The biaxial strain in the (0001) plane is sought at which LiNbO2 (P6_3/mmc) has a mean nearest-neighbour distance of 2.129 Å, to within 0.002 Å. The mean nearest-neighbour distance is calculated with r2SCAN using VASP. Calculations are available only at the following settings: 0, +1, +2 and +3 %.

At 0 %, the first run yields 2.116 Å. It is known that stretching a crystal usually moves its atoms apart. As the value was too low, the search moved to +2 %, and the result was 2.140 Å.

A linear estimate based on the last two runs points to about +1.1 %, and the nearest available setting, +1 %, yields 2.128 Å. This lies within the tolerance of the target value, and the search ends here.

For reference, the runs are tabulated below in the order in which they were made.

\begin{tabular}{lr}
\hline
strain (\%) & mean nearest-neighbour distance (Å) \\
\hline
0 & 2.116 \\
2 & 2.140 \\
1 & 2.128 \\
\hline
\end{tabular}